Films that contain tellurium: selection by ionisation energy

Target: an ionisation energy of 6.1 eV, within 0.1 eV, among 9 films that contain tellurium. Each candidate is calculated separately with r2SCAN+D3(BJ) in VASP. All structures had been relaxed with PBE before these calculations.

The candidates and their band gap, taken from earlier calculations:

| candidate | crystal structure | film | band gap (eV) |
|---|---|---|---|
| Al2TeC(11-20) | R3m | 11.0 Å | 0.878 |
| TeO2(001) | P2_12_12_1 | 17.6 Å | 3.331 |
| MgTe(10-10) | wurtzite | 12.0 Å | 3.004 |
| Li2Te(311) | antifluorite | 11.8 Å | 2.624 |
| Bi2Sb2Te3Se3(010) | Cm | 8.4 Å | 1.323 |
| AgInTe2(100) | P-42_1m | 7.3 Å | 1.010 |
| Ag2Te(001) | P2_1/c | 7.7 Å | 0.728 |
| BiSb3Te5Se(010) | Cm | 8.5 Å | 1.034 |
| CdHgTeSe(11-20) | – | 9 Å, Te at the surface | 1.464 |

Trend for films that contain tellurium from earlier results: larger band gap, mostly higher ionisation energy. The search follows this trend.

Run 1: Li2Te(311), ionisation energy 4.8 eV. The value is below the target. The next candidate, TeO2(001), has a larger band gap (3.331 eV) and gives 7.2 eV. From the last two results, a linear estimate places the target at a band gap of about 3.007 eV. The candidate nearest to this is MgTe(10-10), with a band gap of 3.004 eV. It gives 6.1 eV. This is within the tolerance of the target, so this crystal is the one sought.